## Setting the volume per atom of TaFeSb (half-Heusler) through the biaxial strain in the (001) plane

This section finds the biaxial strain in the (001) plane that gives TaFeSb (half-Heusler) a volume per atom of 17.343 Å³. The tolerance is 0.020 Å³. WC calculations in GPAW are used. Calculations can be done at -1, -0.5, 0, +0.5 and +1 % only.

We start at -0.5 %. The result is 16.977 Å³. The last result is too low, and stretching a crystal usually gives it more volume. The next setting is +0.5 %. It yields 17.211 Å³. Drawing a straight line through the last two results gives about +1.06 %. At +1 %, the nearest setting, the result is 17.330 Å³. This is within the tolerance, so the search ends.